The question here is at which share of Sb replaced by P the volume per atom of AlSb (zinc blende) reaches 29.141 Å³, to within 0.400 Å³. We answer it with PBEsol calculations in GPAW. We can run calculations at 0, 25, 50, 75 and 100 % and at no other settings.

Starting at 50 %, the result is 24.491 Å³. This is below the target. With only one point, the direction is not yet clear, so we try 75 % next, which gives 22.450 Å³. The last step went the wrong way, so the next run is at 0 %, on the other side. It gives 29.107 Å³. That is within the tolerance, and the search is complete.